Here we search 13 crystals that contain antimony for one whose density comes to 4.7 g/cm³ within 0.3 g/cm³. Calculations with PET-OMAD-S in UPET are run for one candidate at a time. Here are the candidates with their mean atomic mass, which is known in advance.

```
candidate    structure  mean atomic mass (u)
In2BSb3          P-3m1                   101
Al5SbAs4          Imm2                    56
Au10SbAs           R32                   181
SbTe         NiAs type                   125
TiSb       zinc blende                    85
Nb2SbPS2            Cm                    67
OsSbSe          P2_1/c                   130
Ba2LaSbO6          R-3                    63
In5Sb4As        P4/mmm                   114
MgSiSb2         Pna2_1                    74
ScSbSe3            R3m                    81
CoSbS3            P4mm                    55
GaInSb2         Pmn2_1                   107
```

For crystals that contain antimony, earlier results show that the mean atomic mass and the density mostly rise together, so that a higher mean atomic mass goes with a higher density. We used this trend to pick the next candidate.

Our first choice is In5Sb4As, with a calculated density of 7.5 g/cm³.

The result is above the target. Following the rule of thumb, we turn to a lower mean atomic mass and try TiSb (85 u), which gives 4.8 g/cm³.

We can stop here, since TiSb, at 4.8 g/cm³, is close enough to 4.7 g/cm³. The search took two runs.